This entry seeks a crystal with an ionisation energy of 6.2 eV, within 0.1 eV, among 11 films with (001) faces. Each candidate is calculated in turn with r2SCAN+D4, using VASP. The geometries were taken from an earlier relaxation with PBEsol.

The band gap of each candidate is known from earlier calculations and is listed below.

```
candidate     crystal structure                     film  band gap (eV)
InS(001)                   Pnnm                    5.9 Å          0.931
Ba2ICl3(001)                  –    9 Å, I at the surface          4.785
KNa2I3(001)                   –  10 Å, Na at the surface          4.259
Cs2KI3(001)                   –  10 Å, Cs at the surface          4.412
Sr4H7Br(001)                  –  14 Å, Br at the surface          3.751
Sr4H7Cl(001)                  –  14 Å, Cl at the surface          3.727
KI(001)                       –   10 Å, K at the surface          4.765
BaCl2(001)                    –   9 Å, Cl at the surface          6.016
SiO2(001)              P4_32_12                    7.0 Å          4.197
Sr4H7F(001)                   –   14 Å, F at the surface          3.558
Rb2KI3(001)                   –  10 Å, Rb at the surface          4.716
```

Within films with (001) faces, earlier work shows that a higher ionisation energy is mostly found together with a larger band gap, and candidates are chosen accordingly. Starting with Ba2ICl3(001), one obtains 6.7 eV. The value lies above the target, so SiO2(001), whose band gap of 4.197 eV is smaller, is calculated next, giving 8.4 eV. The result for SiO2(001) moved away from the target, against the rule of thumb, so the band gap evidently does not decide the matter alone. With the result above the target, Sr4H7F(001) follows, having a band gap of 3.558 eV, which is smaller. Its result is 4.3 eV. A straight line through the last two results puts the target at a band gap of about 3.854 eV. Of the candidates left, Sr4H7Br(001) comes nearest (3.751 eV), and it gives 6.2 eV. With the target of 6.2 eV met within the tolerance, the search ends here, after four runs, with this crystal.